Search among 15 crystals of space group P2/m for one with a Drude plasma energy of 6.7 eV, with a tolerance of 0.1 eV. The Drude plasma energy of each candidate is calculated in turn, with PBEsol in VASP.

Earlier calculations already give the Fermi velocity of every candidate, listed below.

```
candidate  mean Fermi velocity (×10⁵ m/s)
CoNiPd2                              2.48
TiNbMo2                              3.90
FeNi2Pt                              2.81
FeCoPd2                              3.16
WMo3                                 7.20
CoNi2Cu                              2.37
ZrTiGe2                              3.50
FeNiPt2                              3.44
TiTaMo2                              3.99
FeCo2Ni                              2.98
CoPd2Pt                              2.76
Ta3Nb                                4.46
TaNbMo2                              6.20
NbRe3                                5.21
NbW3                                 7.88
```

Guiding the choice: in earlier results for crystals of space group P2/m, those with a higher Fermi velocity mostly had a higher Drude plasma energy.

1. The search starts with CoPd2Pt, whose Drude plasma energy comes out at 6.1 eV.
2. The result lies below the target, so the search moves to a higher Fermi velocity. ZrTiGe2, at 3.50 ×10⁵ m/s, gives 3.9 eV.
3. Moving on, since the result for ZrTiGe2 went away from the target and does not fit the tendency. The Fermi velocity does not settle everything. With the value too low, NbW3 comes next for its higher Fermi velocity of 7.88 ×10⁵ m/s, and it gives 7.1 eV.
4. A linear estimate from the last two results places the target near a Fermi velocity of 7.33 ×10⁵ m/s. The closest remaining candidate is WMo3 (7.20 ×10⁵ m/s), which gives 8.3 eV.
5. WMo3 moves the value away from the target, contrary to the rule of thumb. The Fermi velocity alone does not decide the outcome, so the search continues. With the value too high, Ta3Nb comes next for its lower Fermi velocity of 4.46 ×10⁵ m/s, and it gives 7.9 eV.
6. Too high. Next is TiNbMo2, which has a lower Fermi velocity (3.90 ×10⁵ m/s), giving 6.7 eV.

Close enough to 6.7 eV. This crystal is the one, found after six runs.